## Finding the biaxial strain in the (0001) plane that gives WS2 (P6_3/mmc) a chosen band gap

At which biaxial strain in the (0001) plane does the band gap of WS2 (P6_3/mmc) reach 1.274 eV, to within 0.020 eV? Calculations with HSE06 in VASP answer this. The structures used here were relaxed in advance at the PBE+D3(BJ) level. Runs are possible only at 0, +1.2, +2.4 and +3.6 %.

The first run, at 0 %, gives 1.421 eV. Since the first run sat at the edge of the available settings and its value was too high, the remaining settings all lie on one side. Of these, +2.4 % is tried next and gives 1.285 eV. This is close enough, and the search ends.